This search goes through 11 films with (11-20) faces to find one with a surface energy of 0.92 J/m² within 0.07 J/m². The calculations use MACE-MPA-0 in MACE 0.3.16, one crystal at a time. The following table lists the mean nearest-neighbour distance of each candidate, taken from earlier calculations.

| candidate | crystal structure | film | mean nearest-neighbour distance (Å) |
|---|---|---|---|
| Cd3TeS2(11-20) | P-3m1 | 4.0 Å | 2.53 |
| YAl3N4(11-20) | P3m1 | 4.9 Å | 1.90 |
| SrAs2O6(11-20) | P-31m | 4.9 Å | 1.84 |
| Si2Ge2SnC(11-20) | P3m1 | 7.6 Å | 2.16 |
| Al5Ni2(11-20) | R-3m | 5.6 Å | 2.43 |
| SrAl2InSb(11-20) | P3m1 | 4.5 Å | 2.91 |
| Be4CdSe2S3(11-20) | R3m | 3.6 Å | 2.10 |
| Ni2SbAs(11-20) | P-6m2 | 3.8 Å | 2.37 |
| Al2CS(11-20) | R3m | 8.5 Å | 1.97 |
| NbSi3C4(11-20) | P3m1 | 6.3 Å | 1.86 |
| VReB4(11-20) | P-6m2 | 8.6 Å | 1.87 |

Since earlier results for films with (11-20) faces show that a larger mean nearest-neighbour distance mostly goes with a lower surface energy, the mean nearest-neighbour distance serves as a guide in this search. The first candidate is Ni2SbAs(11-20), and its surface energy comes out as 0.66 J/m². Since the value is too low, the next candidate is Si2Ge2SnC(11-20), with a smaller mean nearest-neighbour distance of 2.16 Å. Its result is 0.90 J/m². It matches the target of 0.92 J/m² within the tolerance, and the search stops after two runs.